We are looking for a crystal among 9 films with (110) faces whose electron affinity is 1.20 eV to within 0.10 eV. The electron affinity is calculated for one candidate after another, using PBE in VASP. The structures themselves come from an earlier relaxation with PBEsol, not from the method used for the properties.

Earlier calculations already give the band gap of each candidate, as listed in the following table.

| candidate | crystal structure | film | band gap (eV) |
|---|---|---|---|
| NaLiCl2(110) | P4/mmm | 5.4 Å | 5.408 |
| InP(110) | zinc blende | 22.9 Å | 0.951 |
| SrCaF4(110) | – | 8 Å, Ca at the surface | 5.621 |
| CuCl(110) | zinc blende | 5.6 Å | 1.508 |
| TiO2(110) | I4_1/amd | 4.0 Å | 1.848 |
| Pb5Te4Se(110) | I4/mmm | 12.8 Å | 0.933 |
| SiGeO4(110) | I4_1md | 4.3 Å | 3.232 |
| BeO(110) | P4_2/mnm | 14.7 Å | 5.464 |
| HfSiO4(110) | I4_1/amd | 7.0 Å | 4.313 |

For films with (110) faces, earlier results show that the band gap and the electron affinity mostly move in opposite directions, so that a larger band gap goes with a smaller electron affinity. We used this trend to pick the next candidate. We begin the search with CuCl(110) and obtain an electron affinity of 3.80 eV. That is too high. The next candidate should have a larger band gap, so we choose NaLiCl2(110), with 5.408 eV, and obtain 1.53 eV. This is too high, so we next take a crystal with a larger band gap: SrCaF4(110), whose band gap is 5.621 eV. It gives 1.23 eV. With this result the crystal meets the requirement, and the search stops.